The question here is at which thickness of a film with (10-10) faces the mean nearest-neighbour distance of Si2GeC (P6_3mc) reaches 2.0243 Å, within 0.0003 Å, and we answer it with PBEsol calculations in GPAW. We're limited here, because the only settings available for a run are 5.9, 8.8, 11.8 and 14.7 Å.

The first run is at 8.8 Å, and it comes out at 2.0232 Å.

That's below the target. Since one run can't tell us the direction, we add a run at 11.8 Å, which gives 2.0237 Å.

That moved the right way but not far enough, so we go further, to 14.7 Å, and get 2.0244 Å.

So we have hit the target of 2.0243 Å within the tolerance, and it took three runs in total.